I wanted one of 11 films with (11-20) faces that contain silicon with a work function of 3.22 eV, within 0.07 eV. The candidates were calculated one by one with PBEsol in GPAW.

Earlier calculations give the following mean nearest-neighbour distance for the candidates:

```
candidate       crystal structure                    film  mean nearest-neighbour distance (Å)
SrCaSi4(11-20)                  –  8 Å, Sr at the surface                               2.6148
BaSi2(11-20)               P6/mmm                   8.2 Å                               2.7248
SiC2(11-20)                 P-3m1                   7.3 Å                               1.5960
Li2Si(11-20)                 R-3m                   6.5 Å                               2.4739
CoNiSi4(11-20)               R-3m                   3.8 Å                               2.2848
CaSiGe(11-20)                 R3m                  11.7 Å                               2.6084
Si2Ge5C(11-20)               P3m1                   5.7 Å                               2.2378
Si3Ge4C(11-20)               P3m1                   5.6 Å                               2.2373
CaCdSi4(11-20)                  –  8 Å, Cd at the surface                               2.6175
TiNiSi4(11-20)               R-3m                   5.5 Å                               2.3277
SiGe2Pb(11-20)                R3m                  10.4 Å                               2.4880
```

Looking at earlier results for films with (11-20) faces that contain silicon, those with a larger mean nearest-neighbour distance tend to have a smaller work function. I used that to pick candidates.

I started with CoNiSi4(11-20), which gives 4.73 eV. Since the result is above the target, I picked a crystal with a larger mean nearest-neighbour distance, BaSi2(11-20) with 2.7248 Å, and got 3.20 eV. It's within the tolerance, so this is the one. Total: two runs.